**Finding the biaxial strain in the (100) plane that gives CuAgHgI4 (P222) a chosen minimum direct gap**

For CuAgHgI4 (P222), we search for the biaxial strain in the (100) plane that gives a minimum direct gap of 2.83 eV, within 0.01 eV, using GFN1-xTB as implemented in tblite 0.8.0. We compute this quantity only at 0, +0.8, +1.6 and +2.4 %.

Starting at 0 %, we obtain a value of 2.94 eV.
The search starts at one end of the range, where the value turns out too high. The remaining settings all lie on one side, and the run with +0.8 % returns 2.91 eV.
From a linear estimate, the target lies at about +2.93 %. The nearest setting we can use is +2.4 %, and it yields 2.82 eV.
The result meets the tolerance, and no further runs are needed.